### A chosen mean nearest-neighbour distance for ScInN2 (R-3m), reached by varying the biaxial strain in the (0001) plane

We look for the biaxial strain in the (0001) plane that brings the mean nearest-neighbour distance of ScInN2 (R-3m) to 2.2690 Å (tolerance 0.0020 Å), calculating with PBEsol in VASP 6.6.1. The available settings are -0.75, 0, +0.75 and +1.5 %, and no others.

A first run at 0 % comes out at 2.2637 Å. So far the result is too low. We know that stretching a crystal usually moves its atoms apart. That points to +1.5 %, which gives 2.2809 Å. The linear estimate from the last two runs is about +0.46 %. The closest available setting is +0.75 %, and it gives 2.2723 Å. No setting meets the target. 0 % and +0.75 % are neighbours, and 2.2690 Å lies between their results, but neither is within the tolerance. The closest is +0.75 %, at 2.2723 Å. A straight line between the two reaches 2.2690 Å at about +0.46 %.